## Screening crystals that contain tin by mean nearest-neighbour distance

Among 9 crystals that contain tin, we look for one with a mean nearest-neighbour distance of 2.1476 Å, within 0.0300 Å. We calculate candidates one by one with SevenNet-0+D3(BJ) in SevenNet. Our starting point is the mean atomic mass of each candidate, listed below.

| candidate | mean atomic mass (u) |
|---|---|
| Si3SnO8 (C2) | 27.6 |
| Sr2ZrSnO6 (Amm2) | 48.1 |
| Ca3SnO (Pm-3m) | 51.0 |
| SnC (P6_3mc) | 65.4 |
| Mg4Hf2SiSnN8 (P1) | 44.6 |
| HfSnCl8 (P2) | 58.1 |
| SnSiO4 (P2) | 35.1 |
| SnS2 (CdI2 type) | 60.9 |
| GeSnO4 (P2_1/c) | 42.6 |

Among crystals that contain tin, a higher mean atomic mass mostly goes with a larger mean nearest-neighbour distance, according to earlier results. This guides our next pick.

The first candidate is GeSnO4. It gives 1.9315 Å. That is too low, so we turn to a crystal with a higher mean atomic mass: Ca3SnO, with 51.0 u. It gives 2.5860 Å. Joining the last two results with a straight line, we expect the target near a mean atomic mass of 45.4 u. The nearest candidate left is Mg4Hf2SiSnN8, with 44.6 u. It yields 1.9644 Å. A linear estimate from the last two results points to a mean atomic mass of about 46.5 u. We take Sr2ZrSnO6, at 48.1 u the closest remaining candidate, and obtain 2.1959 Å. With a target of 2.1476 Å, the results and the search rule bound the mean atomic mass below by 44.6 u and above by 48.1 u. No untried candidate lies within these bounds, so the search stops after four runs without a result. The closest result is that of Sr2ZrSnO6, 2.1959 Å.